To find the biaxial strain in the (100) plane at which the density of MnFe3 (P4/mmm) comes to 8.148 g/cm³ (within 0.010 g/cm³), I did a series of PET-OMat-S calculations with UPET 0.3.1. Runs are possible at 0, +1, +2 and +3 % and at no setting in between.

First I tried 0 % and got 8.220 g/cm³.

With the current value too high, and given that stretching a crystal usually lowers its density, the sensible next step was +1 %. It produced 8.149 g/cm³. Since that falls inside the tolerance, no further runs were needed. In total it took two runs.